The question is at which biaxial strain in the (001) plane the in-plane stress of ZrHfSiGeO8 (I-4) reaches 4.4 GPa, within 0.8 GPa. We answer it with PET-MAD-S 1.6+D3(BJ) calculations in UPET 0.3.1. We can only run the calculation at a fixed set of settings, namely -1.6, -0.8, +0.8 and +1.6 %.

Starting at −0.8 %, the result is −4.2 GPa.

The current value is too low. It is known that more stretching needs more tensile stress. Following that, the next setting is +0.8 %, with a result of 4.0 GPa.

This result is within the tolerance, which ends the search.